**Which of the crystals of space group P-43m that contain sulfur has the wanted band gap?**

The task is to find, among 12 crystals of space group P-43m that contain sulfur, a crystal whose band gap is 3.59 eV. A deviation of 0.10 eV is allowed. The calculations use r2SCAN in GPAW, one crystal after another.

Earlier calculations give the volume per atom of each candidate. They are listed below.

```
candidate,volume per atom (Å³)
Mg3ZnS4,21.86
NbCu3S4,20.78
Zn4SeS3,20.16
ZnCd3S4,23.70
ZnCu3S4,17.87
Cu3BiS4,20.38
Li3SbS4,29.02
Na3TaS4,40.95
Zn4Se3S,21.77
Na3NbS4,40.90
Cd4SeS3,26.13
Cu3SbS4,21.90
```

To choose, we look at earlier results for crystals of space group P-43m that contain sulfur. There, a larger band gap mostly goes with a larger volume per atom.

The search begins with Zn4Se3S, which gives 2.05 eV. The value is below the target. The next candidate should have a larger volume per atom. We take Li3SbS4, whose volume per atom is 29.02 Å³. The result is 3.13 eV. This is too low. So we pick a crystal with a larger volume per atom: Na3NbS4, with 40.90 Å³. It gives 3.20 eV. The value falls short of the target. Next is Na3TaS4, with a larger volume per atom, namely 40.95 Å³. The calculation gives 3.60 eV. So this is the crystal we wanted. The search took four runs.